Target: a volume per atom of 25.79 Å³, within 0.70 Å³, among 11 crystals of space group Fm-3m. Calculations are PBEsol in VASP 6.6.1, one candidate per run.

For each candidate I already have the mean atomic mass:

| candidate | mean atomic mass (u) |
|---|---|
| Cs2LiSbCl6 | 61 |
| InSb3 | 120 |
| Fe3Ge | 60 |
| Sn3Bi | 141 |
| MnAl3 | 34 |
| ZrTi7C8 | 33 |
| Sr2OsH6 | 41 |
| Pd3Bi | 132 |
| Cs3ScCl6 | 66 |
| Ta3W | 182 |
| Zr3Ge | 87 |

Previous results for crystals of space group Fm-3m link a higher mean atomic mass with a larger volume per atom in most cases, and I choose the next candidate with that in mind.

1. I started with Sn3Bi and got 27.38 Å³.
2. Too high. I moved to InSb3, whose mean atomic mass is lower (120 u), and got 25.82 Å³.

Close enough to 25.79 Å³. This is the one.